# Selection of crystals that contain barium by minimum direct gap

Which of 9 crystals that contain barium has a minimum direct gap of 10.108 eV, within a tolerance of 0.080 eV? To answer this, the minimum direct gap is computed for each candidate in turn with G0W0@LDA in ABINIT 10.8.3. Structural relaxation preceded these calculations and was performed with PBE.

The table below gives the mean atomic mass, known in advance, for every candidate.

```
candidate         structure  mean atomic mass (u)
BaS               CsCl type                  84.7
BaTiO3                 Amm2                  46.6
BaTiO3                 P4mm                  46.6
BaS                P6_3/mmc                  84.7
BaZrO3     cubic perovskite                  55.3
BaLiF3     cubic perovskite                  40.3
BaS               rock salt                  84.7
BaC2                 I4/mmm                  53.8
BaMg2Bi2              P-3m1                 120.8
```

The choice of candidates rests on earlier findings for crystals that contain barium, according to which their mean atomic masses and minimum direct gaps mostly vary in opposite directions. The initial candidate, BaZrO3, gives a value of 5.020 eV. Because this value is below the target, the next calculation concerns BaLiF3, whose mean atomic mass is lower, at 40.3 u. It returns 10.162 eV. With this value the search is complete, as this crystal meets the requirement.